This brief looks for the number of layers at which CuCl2 (C2/m) has a band gap of 0.817 eV, to within 0.006 eV. The calculations use r2SCAN+D3(BJ) and are run with VASP. For reference, the available settings are 1, 2, 3 and 4 layers, and no others.

We begin at 4 layers, which gives 0.692 eV. Since the first run already used the outermost setting and fell short, only one side of the range is left to try. With 3 layers, the value comes out at 0.708 eV.

That was a step in the right direction, though too short. At 2 layers, further along, the result is 0.740 eV. Since the change was in the right direction but too small, we continue to 1 layer, which yields 0.816 eV. The result meets the target within the tolerance, which ends the search after four runs.